**Matching a target formation energy across crystals that contain magnesium**

Among 10 crystals that contain magnesium, we look for one with a formation energy of -0.39 eV/atom within 0.08 eV/atom. PBEsol calculations in VASP handle one candidate after the other.

Earlier calculations give the volume per atom of each candidate, listed below.

```
candidate	structure	volume per atom (Å³)
Mg5HgO6	Cmmm	10.49
MgSc2ZrO6	P4/mmm	12.12
MgGa2Te4	I-4	31.43
Mg5ZnTeSe3S2	Pm	25.28
Mg5SeS4	R3m	23.21
Mg2ZrHfTi2O10	Cm	12.29
Ba2MgReO6	Fm-3m	13.01
Ca3MgO4	P4/mmm	12.72
Ca2Mg4Te3S3	C2/m	23.59
LaMg2TaO6	R-3	12.77
```

This trend holds for crystals that contain magnesium in earlier results: as the volume per atom gets larger, the formation energy mostly gets higher. It guides which candidate comes next.

The first candidate is Ca3MgO4, with a formation energy of -2.93 eV/atom. Since the value is too low, we move to a larger volume per atom and calculate MgGa2Te4 (31.43 Å³), which yields -0.43 eV/atom. This is the crystal the search looks for, so the search stops.